Aim: among 12 crystals of space group R32, find one with a formation energy of -2.0436 eV/atom, within 0.1000 eV/atom. Candidates are calculated one by one with r2SCAN in VASP 6.6.1.

Known in advance for all candidates: the mean atomic mass.

| candidate | mean atomic mass (u) |
|---|---|
| Cr3Mo3Si2 | 63 |
| InAu6Bi5 | 195 |
| Cr3Mo3Ge2 | 74 |
| HfAl2PbO6 | 54 |
| ZrFe2PbO6 | 51 |
| Cr3Mo3Sn2 | 85 |
| NaLi3Ta4O12 | 48 |
| Cr3Ga2Mo3 | 73 |
| CaAl2SnO6 | 31 |
| W5Mo3 | 151 |
| Ba6Ni5O15 | 52 |
| BaZrAl2O6 | 38 |

Among crystals of space group R32, those with a higher mean atomic mass have mostly had a higher formation energy in earlier results. The choice follows this trend. First candidate: Cr3Mo3Ge2, with a formation energy of 0.0129 eV/atom. A lower mean atomic mass should lower the result. Candidate CaAl2SnO6 (31 u) gives -2.7847 eV/atom. From a linear estimate the target lies at a mean atomic mass of about 42 u. BaZrAl2O6, with 38 u, comes nearest of those left and gives -3.2109 eV/atom. The value for BaZrAl2O6 went the wrong way. The mean atomic mass is evidently not the only factor. Being below the target, this result points to a crystal with a higher mean atomic mass. Cr3Ga2Mo3, whose mean atomic mass is 73 u, gives 0.0258 eV/atom. Linear estimate from the last two results: mean atomic mass about 51 u. Closest remaining candidate ZrFe2PbO6 (51 u) gives -1.9810 eV/atom. The target was -2.0436 eV/atom, and this crystal meets it. Search stopped after five runs.